Which of 8 crystals of three elements has a band gap of 0.88 eV, within 0.08 eV? To answer this, we calculate the band gap with revPBE in ABINIT 10.8.3, one candidate at a time. The crystal structures were relaxed beforehand with PBEsol, a different method from the one used for these values.

The table below gives the known mean atomic mass of each candidate.

\begin{tabular}{lrr}
\hline
candidate & structure & mean atomic mass (u) \\
\hline
Ti2TaRu3 & P4/mmm & 96.65 \\
Ga2CdO4 & spinel & 45.12 \\
BC2N & Pmm2 & 12.21 \\
PbTiO3 & P4mm & 60.61 \\
HfSiO4 & Cmmm & 45.10 \\
Al4Sb3As & P-43m & 68.52 \\
AlHgO2 & R-3m & 64.89 \\
HfTi3O8 & C222 & 37.51 \\
\hline
\end{tabular}

Since earlier results for crystals of three elements show that a higher mean atomic mass mostly goes with a smaller band gap, we can use the mean atomic mass to guide the choice. The first candidate is Ti2TaRu3, with a band gap of 0.00 eV. As the value falls short of the target, a crystal with a lower mean atomic mass is chosen next. This is Al4Sb3As, at 68.52 u, and the result is 0.86 eV. This crystal therefore meets the target, and the search stops after two runs.